Crystals that contain chromium: locating a crystal with a chosen density

Target: a density of 7.6 g/cm³, within 0.1 g/cm³. Candidates: 9 crystals that contain chromium. Method: PBEsol in GPAW, one candidate per run. The known mean atomic masses of the candidates are as follows.

| candidate | structure | mean atomic mass (u) |
|---|---|---|
| VCrSe2 | P-3m1 | 65.2 |
| HfCr3N4 | Pm-3m | 48.8 |
| TiCrAlC | P-3m1 | 34.7 |
| YCr6Ge6 | P6/mmm | 64.4 |
| NbCr2MoN2 | P4mm | 53.5 |
| ScCrFeCoO6 | R3 | 30.8 |
| Zr4NbCrN6 | P-3m1 | 49.5 |
| Cr3Ga | Pm-3n | 56.4 |
| CrFeBi2 | P-3m1 | 131.5 |

Earlier results for crystals that contain chromium show that a higher mean atomic mass mostly goes with a higher density. This guides the choice.

A first calculation, for Cr3Ga, gives 8.0 g/cm³. Too high, so a crystal with a lower mean atomic mass is tried: Zr4NbCrN6, at 49.5 u, which gives 7.5 g/cm³. The result is close enough to 7.6 g/cm³, so this is the crystal looked for.